This search finds the biaxial strain in the (001) plane for which the volume per atom of WSnO5 (Cm) equals 12.70 Å³ within 0.02 Å³. Calculations: PET-MAD-S 1.6, UPET. The available settings are -0.75, 0, +0.75 and +1.5 %. No other settings can be run.

A first calculation at +0.75 % returns 12.95 Å³.

Because stretching a crystal usually gives it more volume, a result that is too high calls for a move toward -0.75 %. That run gives 12.70 Å³. This lies within the tolerance of the target. The search took two runs.